# Crystals that contain gallium screened by band gap

Among 11 crystals that contain gallium, one with a band gap of 0.47 eV, within 0.10 eV, was sought. Each candidate was calculated in turn with LDA (VWN) in FLEUR MaX-R8.1. Before these calculations, all structures were relaxed with PBEsol. The mean atomic mass of every candidate was already known and is listed below.

```
candidate,mean atomic mass (u)
Y4GaSb (R-3m),91
Mn2GaB (Pmn2_1),48
GaN (rock salt),42
Cs2GaCuCl6 (Fm-3m),61
Sc3GaN4 (R-3m),33
GaInSbAs (Pmm2),95
GaAlN2 (P3m1),31
ScGaO3 (R-3),33
GaBP2 (P3m1),36
Al2GaP3 (I-4m2),36
Ga3P2N (P3m1),48
```

For crystals that contain gallium, earlier results indicated that the band gap is mostly smaller where the mean atomic mass is higher. This was used to pick candidates. The search started from Y4GaSb, which gave 0.00 eV. Being too low, this pointed to a crystal with a lower mean atomic mass. The choice was Cs2GaCuCl6, with 61 u, and it gave 0.00 eV. Since the value was too low, Mn2GaB was calculated next, as its mean atomic mass of 48 u was lower. The result was 0.00 eV. To raise the value, a lower mean atomic mass was needed. GaN, with a mean atomic mass of 42 u, came next and gave 0.39 eV. This crystal met the target of 0.47 eV and was therefore the one sought.